# Pressure as a means to set the volume per atom of CrNiAs2Se6 (C2)

This section finds the pressure at which CrNiAs2Se6 (C2) has a volume per atom of 19.21 Å³, within 0.10 Å³. The runs use rev-vdW-DF2 in VASP 6.6.1. The calculations cover only the settings 0, 2, 4 and 8 GPa.

Starting at 4 GPa, the value is 20.20 Å³.

The result so far is too high. Since pressure lowers the volume per atom, the next setting is 8 GPa. It gives 19.18 Å³. With this, the target is reached. Two runs were needed in total.